Finding a crystal with a set minimum optical phonon frequency among crystals of space group P2_1

Which of 12 crystals of space group P2_1 reaches a minimum optical phonon frequency of 119.1 cm⁻¹? A deviation of up to 5.0 cm⁻¹ is accepted. The candidates are calculated one after the other, using PET-OMat-S in UPET 0.3.1.

Earlier calculations give the bulk modulus for every candidate. The table lists them.

| candidate | bulk modulus (GPa) |
|---|---|
| Pd2Sb2PI | 78.15 |
| Pd2Sb2PBr | 81.35 |
| Fe2SiGe | 175.81 |
| GaFe2P | 153.17 |
| FeCoSiGe | 176.75 |
| CoPdSi2 | 182.35 |
| ZnTl2Br4 | 7.74 |
| AlGaInN3 | 157.21 |
| Pd2Sb2PCl | 74.94 |
| MnFeGe2 | 119.97 |
| CsBiP2Se6 | 10.34 |
| PdPtSiGe | 95.19 |

Earlier results cover crystals of space group P2_1. Within this group, the minimum optical phonon frequency is mostly higher when the bulk modulus is higher. This trend guides the next choice.

Run 1: FeCoSiGe. Result: 148.3 cm⁻¹. The last result is too high. A crystal with a lower bulk modulus is next. This is GaFe2P, with a bulk modulus of 153.17 GPa. It gives 138.3 cm⁻¹. The last two results define a straight line. It reaches the target near a bulk modulus of 107.90 GPa. MnFeGe2 is the nearest candidate left, at 119.97 GPa. It gives 118.0 cm⁻¹. The condition is fulfilled by this crystal. No further candidates are examined.